Searching among crystals of the CsCl type for a given melting point

With r2SCAN in VASP, the melting point of 9 crystals of the CsCl type is calculated in turn to find one within 70.0 K of 2666.9 K. A machine-learned potential gave a first melting point, which was then corrected to r2SCAN.

Earlier calculations supply the following values of bulk modulus:

```
candidate  bulk modulus (GPa)
InRh                      172
AlCo                      199
RbAu                       16
MgAg                       71
AlRh                      216
GaNi                      175
MgAu                       93
KBr                        19
CsCl                       19
```

In earlier results for crystals of the CsCl type, bulk modulus and melting point mostly rise together, a higher bulk modulus coming with a higher melting point. The next candidate is chosen accordingly.

The first result, for RbAu, is 655.1 K. Too low. Moving to a higher bulk modulus, the next candidate is AlCo (199 GPa), which yields 2386.8 K. The value is too low, so AlRh is tried next for its higher bulk modulus of 216 GPa. It gives 2677.6 K. The search therefore ends here with the crystal sought.